Finding the biaxial strain in the (001) plane that gives Hf5TaN6 (Amm2) a chosen in-plane stress

Using SevenNet-0 in SevenNet 0.13.0, we will search for the biaxial strain in the (001) plane at which the in-plane stress of Hf5TaN6 (Amm2) comes to -7.33 GPa, allowing a deviation of 0.70 GPa. Before you choose, check which settings are available. The calculations exist only for -1.6, -0.8, +0.8 and +1.6 %.

As a first run, we take +0.8 %. This gives 3.67 GPa. So far the value is too high. Since more stretching needs more tensile stress, the next setting should lie on the side this points to, so we try -0.8 %. It gives -3.69 GPa. From the last two runs, a linear estimate puts the target at roughly -1.59 %. We take -1.6 %, the nearest available setting, and obtain -7.41 GPa. At -1.6 % the result of -7.41 GPa meets the target, and the search ends after three runs.